# Finding the biaxial strain in the (001) plane that gives InBAsP (Pmn2_1) a target minimum direct gap

At which biaxial strain in the (001) plane does the minimum direct gap of InBAsP (Pmn2_1) come to 0.821 eV, within 0.005 eV? We answer this with calculations using HSE06@PBE in GPAW. The structures come from a prior relaxation with PBEsol. The setup permits runs at -2.4, -1.6, -0.8 and 0 %. No intermediate or further settings enter the calculation.

The first run, at -0.8 %, gives 0.857 eV. This is too high, and one run does not show which way to go, so we make a second run at -1.6 %. It gives 0.893 eV. A straight line through the last two runs reaches the target at about 0.00 %. The nearest available setting is 0 %, and it gives 0.822 eV. That meets the tolerance, so no further run is needed.